The question here is which of 10 films that contain silicon has a work function of 4.91 eV, within 0.07 eV. We calculate the work function for one candidate at a time with PBEsol in GPAW.

From previous calculations, we already know the mean nearest-neighbour distance of every candidate. They are listed below.

| candidate | crystal structure | film | mean nearest-neighbour distance (Å) |
|---|---|---|---|
| ScCo2Si2(100) | I4/mmm | 3.7 Å | 2.2930 |
| Si5C(100) | Imm2 | 7.1 Å | 2.0048 |
| SiC2(10-11) | P-3m1 | 11.9 Å | 1.6188 |
| HfTiSi3Ge(100) | C2 | 4.3 Å | 2.4966 |
| Ca2MgAgSi2(11-20) | – | 9 Å, Ag at the surface | 2.6979 |
| TiSi(100) | Pnma | 16.1 Å | 2.4551 |
| ZrHfSiGe(100) | Pmn2_1 | 5.7 Å | 2.5744 |
| TiNbSi2(010) | Cmmm | 4.5 Å | 2.5697 |
| NiRu2Si2Ge(110) | P4/mmm | 6.3 Å | 2.4476 |
| BaSi2(11-20) | P-3m1 | 10.1 Å | 2.7162 |

For films that contain silicon, earlier results suggest that the mean nearest-neighbour distance and the work function tend to move in opposite directions: a larger mean nearest-neighbour distance mostly means a smaller work function. That guides which candidate to try.

First up is ScCo2Si2(100), with a work function of 4.52 eV. Too low, so the next candidate should have a smaller mean nearest-neighbour distance. We take Si5C(100) (2.0048 Å) and get 4.94 eV. So this crystal matches within the tolerance, and the search stops here.